The task is to find the strain along [100] under uniaxial stress giving VWO4 (Cmmm) a mean nearest-neighbour distance of 1.9390 Å, to within 0.0010 Å. Runs are done with WC in SIESTA. At present, runs can be done only at -2.4, -1.2, 0, +1.2 and +2.4 %.

At 0 %, the first run gives 1.9446 Å. It is known that stretching a crystal usually moves its atoms apart. With the value too high, the next setting is -1.2 %, and it gives 1.9388 Å. That lies within tolerance of the target of 1.9390 Å. The search ends after two runs. Interpolated between runs, exactly 1.9390 Å corresponds to about -1.16 %.